# Finding the biaxial strain in its plane at which ZrPI (single layer) reaches a chosen effective electron mass

The question here is at which biaxial strain in its plane the effective electron mass of ZrPI (single layer) reaches 0.669 mₑ, within 0.002 mₑ. Calculations with r2SCAN in the unnamed plane-wave code answer it. One thing to be aware of is that the setting cannot be varied freely. Runs are possible at 0, +1, +2 and +3 % and at no other values.

A first run at 0 % gives 0.621 mₑ. Starting at an extreme setting has a useful consequence here: the value was too low, so every remaining candidate lies on the same side. The next run used +2 % and returned 0.673 mₑ. With the target somewhere between 0 % and +2 %, the obvious next setting is +1 %. The result is 0.662 mₑ. Neither +1 % nor +2 % gives a value within the tolerance, although the target of 0.669 mₑ lies between their results and they are adjacent settings. The closest is +2 %, with 0.673 mₑ. A linear estimate places the target at about +1.6 %.